We look for the pressure that brings the lattice parameter a of GaIn3As4 (Amm2) to 4.139 Å, to within 0.009 Å, with MACE-MPA-0 calculations run in MACE 0.3.16. Calculations are limited to the settings 0, 2, 4, 6 and 8 GPa.

A first calculation at 0 GPa yields 4.308 Å. The current result is too high. Because pressure usually shortens the lattice parameters, the step goes to 2 GPa. It gives 4.257 Å. From a straight line through the last two points, the target lies at about 6.6 GPa. At 6 GPa, the nearest available setting, the run gives 4.171 Å. A straight line through the last two runs reaches the target near 7.5 GPa. The nearest available setting is 8 GPa, which gives 4.135 Å. The result is close enough to 4.139 Å, and the search ends here.